This section describes a search among 12 crystals that contain calcium for a minimum direct gap of 3.6 eV, within a tolerance of 0.1 eV. Each candidate was calculated in turn with HSE06 as implemented in VASP.

Earlier calculations give the formation energy of every candidate. These values are collected in the table below.

| candidate | formation energy (eV/atom) |
|---|---|
| Ca6SeS5 (P-62m) | -2.19 |
| Ca8Bi3AsO2 (Amm2) | -1.68 |
| CaBr2 (fluorite) | -2.19 |
| CaTiO3 (I4/mcm) | -3.31 |
| BaCaSn2O6 (P4/mmm) | -2.24 |
| CaInAgSe3 (Cm) | -0.99 |
| CaNbNO2 (P4mm) | -2.38 |
| BaCaSnO4 (Cmc2_1) | -2.42 |
| CaIn2O4 (spinel) | -2.09 |
| CaHfN2 (I4_1/amd) | -1.59 |
| CaInAsO (P6_3mc) | -1.53 |
| CaMg2AsP (P3m1) | -1.07 |

Among crystals that contain calcium, a higher formation energy mostly goes with a smaller minimum direct gap, according to earlier results. This guides which candidate to try next. Starting with CaInAgSe3, we obtain a minimum direct gap of 1.3 eV. The result falls short of the target, which points to a crystal with a lower formation energy. For CaIn2O4, with -2.09 eV/atom, the value is 3.6 eV. That matches the target of 3.6 eV, so this is the crystal sought, found after two runs.